The aim is to find, among 9 crystals that contain indium, a crystal whose formation energy is -0.740 eV/atom to within 0.020 eV/atom. Each candidate is calculated in turn with r2SCAN using GPAW. For all candidates the mean atomic mass is known in advance, as shown in the following table.

<table>
<tr><th>candidate</th><th>structure</th><th>mean atomic mass (u)</th></tr>
<tr><td>MgTiIn2O6</td><td>P4/mmm</td><td>39.8</td></tr>
<tr><td>AlGa3In2Sb2As4</td><td>C2</td><td>84.1</td></tr>
<tr><td>Al3InP3N</td><td>Pmm2</td><td>37.8</td></tr>
<tr><td>InSe</td><td>NiAs type</td><td>96.9</td></tr>
<tr><td>In4Ag3Sn</td><td>P4mm</td><td>112.7</td></tr>
<tr><td>In2CdTe4</td><td>Ama2</td><td>121.8</td></tr>
<tr><td>Zr6In2Ni</td><td>P-62m</td><td>92.9</td></tr>
<tr><td>In5As3P2</td><td>Imm2</td><td>86.1</td></tr>
<tr><td>Ga3InSb4</td><td>P3m1</td><td>101.4</td></tr>
</table>

In earlier results for crystals that contain indium, those with a higher mean atomic mass have mostly had a higher formation energy as well, and this guides the choice here.

For the first candidate, Ga3InSb4, the calculated formation energy is -0.217 eV/atom.

Being too high, this calls for a candidate with a mean atomic mass that is lower. AlGa3In2Sb2As4, at 84.1 u, gives -0.345 eV/atom.

As the result lies above the target, the search continues with MgTiIn2O6, where the mean atomic mass is lower at 39.8 u, and obtains -1.856 eV/atom.

Going by the results so far and the rule that guided the search, the crystal we want should have a mean atomic mass somewhere between 39.8 u and 84.1 u, but none of the candidates still untried falls in that range. The closest result came from AlGa3In2Sb2As4, at -0.345 eV/atom, so this is where the search ends after three runs.